**Selecting among crystals of space group P4/mmm by their density**

We searched 11 crystals of space group P4/mmm for a density of 7.46 g/cm³ (within 0.30 g/cm³). The density of each candidate was computed in turn with PBEsol in VASP.

The table below gives the mean atomic mass of each candidate, which is known beforehand.

| candidate | mean atomic mass (u) |
|---|---|
| AgBiSe2 | 118.70 |
| Hf2NiRu | 129.19 |
| Li6BrClO2 | 18.90 |
| CoNiGe4 | 68.02 |
| SrZr2PbO6 | 57.33 |
| Al4Co4NiRu | 50.34 |
| InPt5Si | 159.76 |
| Lu6AlGaC2 | 117.05 |
| AlNi | 42.84 |
| Ni4CuAgSn2 | 80.45 |
| ScVCd2O6 | 41.67 |

Among crystals of space group P4/mmm, a higher mean atomic mass has mostly gone together with a higher density in earlier results. This trend guides which candidate we try next.

The first candidate is Li6BrClO2, with a density of 2.66 g/cm³. This is too low, so we turn to a crystal with a higher mean atomic mass: CoNiGe4, whose mean atomic mass is 68.02 u. It gives 7.65 g/cm³. This meets the target of 7.46 g/cm³ within the tolerance, so the search ends with this crystal.